**Search among crystals of four elements for a target minimum direct gap**

The aim is to find, among 12 crystals of four elements, one with a minimum direct gap of 0.98 eV, within 0.09 eV. Candidates are calculated one at a time with PBEsol in VASP. Before these calculations, all structures were relaxed with PBE. For every candidate, the mean atomic mass is known in advance:

```
candidate     structure  mean atomic mass (u)
Cu6Hg3As4S12         R3                 66.70
MgZnW2O8             P2                 48.78
AlInAsP            Pmm2                 61.92
CaMg2HgSe4          R3m                 75.65
Cs3RbPt2Cl12      P-4m2                 72.21
LuGaIn2O6            R3                 57.03
Y2ScAlO6          Fm-3m                 34.57
Ca2ZrPbO6        P4/mmm                 47.46
YSc2InN4            R3m                 43.71
Li2TaSbO6           R-3                 41.26
Lu4ZrSe4O4         C2/m                 90.08
Na2LiGaAs2         Cmce                 45.41
```

Guiding the choice here is a trend from earlier results for crystals of four elements, in which a higher mean atomic mass mostly comes with a smaller minimum direct gap.

1. The first candidate is Lu4ZrSe4O4, with a minimum direct gap of 0.66 eV.
2. Too low. Next comes CaMg2HgSe4, whose mean atomic mass is lower at 75.65 u, and it gives 0.97 eV.

This matches the target of 0.98 eV within the tolerance, and after two runs the crystal sought has been found.